We want a crystal with a maximum zone-centre phonon frequency without LO shift of 682.56 cm⁻¹, to within 20.00 cm⁻¹, from a list of 8 crystals of space group P-6m2. The calculations, with MACE-MPA-0+D3(BJ) in MACE, go one candidate at a time. The table below gives the bulk modulus for each candidate, taken from earlier calculations.

<table>
<tr><th>candidate</th><th>bulk modulus (GPa)</th></tr>
<tr><td>ScAlAg2O4</td><td>145</td></tr>
<tr><td>Sc2GaInO6</td><td>167</td></tr>
<tr><td>In2SeS</td><td>33</td></tr>
<tr><td>Sc2CdSnO6</td><td>138</td></tr>
<tr><td>Sc2ZnSnO6</td><td>152</td></tr>
<tr><td>K2Hg2SbAs</td><td>27</td></tr>
<tr><td>AlGaIn2S6</td><td>91</td></tr>
<tr><td>MgSc2SnO6</td><td>150</td></tr>
</table>

The choice of candidates is guided by what earlier results show for crystals of space group P-6m2: a higher bulk modulus usually comes with a higher maximum zone-centre phonon frequency without LO shift.

We start with AlGaIn2S6. Its maximum zone-centre phonon frequency without LO shift is 432.56 cm⁻¹.

The result is below the target. Turning to a crystal with a higher bulk modulus, we pick Sc2GaInO6 (167 GPa) and get 690.14 cm⁻¹.

This is close enough to the target of 682.56 cm⁻¹, so this crystal is the one the search was looking for, found after two runs.